Screening crystals of two elements by maximum zone-centre phonon frequency without LO shift

Which of 13 crystals of two elements has a maximum zone-centre phonon frequency without LO shift of 204.82 cm⁻¹, within 40.00 cm⁻¹? We calculate the maximum zone-centre phonon frequency without LO shift candidate by candidate with PET-OMAD-S+D3(BJ) in UPET. Earlier calculations give the mean nearest-neighbour distance for every candidate, as the following table shows.

```json
[
  {"candidate": "InAs", "structure": "wurtzite", "mean nearest-neighbour distance (Å)": 2.608},
  {"candidate": "TiO2", "structure": "P3_221", "mean nearest-neighbour distance (Å)": 1.800},
  {"candidate": "BaB6", "structure": "Pm-3m", "mean nearest-neighbour distance (Å)": 1.921},
  {"candidate": "SnO2", "structure": "rutile", "mean nearest-neighbour distance (Å)": 2.054},
  {"candidate": "CdSe", "structure": "wurtzite", "mean nearest-neighbour distance (Å)": 2.606},
  {"candidate": "GaN", "structure": "wurtzite", "mean nearest-neighbour distance (Å)": 1.935},
  {"candidate": "Al2O3", "structure": "R-3c", "mean nearest-neighbour distance (Å)": 1.853},
  {"candidate": "WSe2", "structure": "P6_3/mmc", "mean nearest-neighbour distance (Å)": 2.511},
  {"candidate": "GeC", "structure": "zinc blende", "mean nearest-neighbour distance (Å)": 1.965},
  {"candidate": "GaN", "structure": "zinc blende", "mean nearest-neighbour distance (Å)": 1.937},
  {"candidate": "GaAs", "structure": "zinc blende", "mean nearest-neighbour distance (Å)": 2.427},
  {"candidate": "SrC2", "structure": "C2/c", "mean nearest-neighbour distance (Å)": 1.741},
  {"candidate": "BeO", "structure": "wurtzite", "mean nearest-neighbour distance (Å)": 1.636}
]
```

Among crystals of two elements, a larger mean nearest-neighbour distance has mostly gone together with a lower maximum zone-centre phonon frequency without LO shift in earlier results, and the search makes use of this.

We begin with WSe2 and find 312.74 cm⁻¹. This is too high, so we take a crystal with a larger mean nearest-neighbour distance next: CdSe, whose mean nearest-neighbour distance is 2.606 Å. It gives 195.44 cm⁻¹. This crystal is the one the search looks for, and the search ends after two runs.